# Looking through crystals that contain phosphorus for a given Debye temperature

Here 11 crystals that contain phosphorus are checked one at a time for a Debye temperature of 176.9 K, to within 9.0 K, using PET-OMat-S in UPET.

From earlier calculations, we already know the volume per atom of every candidate. The table lists them.

```
candidate	structure	volume per atom (Å³)
AlInP2	P-4m2	23.43
AlGaPN	Pmn2_1	15.65
Sn2PN	R-3m	17.93
MgVAsP	P-6m2	17.01
Al5Sb2As2P	R3m	25.51
GaB3P4	P-43m	13.85
Al6GaBP8	P1	19.56
Ga2AsP	Pmn2_1	22.29
GaSb2AsP2	Cm	29.15
AlGa2In3P6	Pm	23.51
AlGa2InAsP3	Pm	22.90
```

Among crystals that contain phosphorus, a larger volume per atom has mostly gone with a lower Debye temperature in earlier results. That guides the choice here.

1. Candidate one is Ga2AsP, which gives 361.1 K.
2. Since the result is too high, we turn to GaSb2AsP2, which has a larger volume per atom (29.15 Å³). It gives 171.1 K.

That fits the target of 176.9 K. The crystal is found after two runs.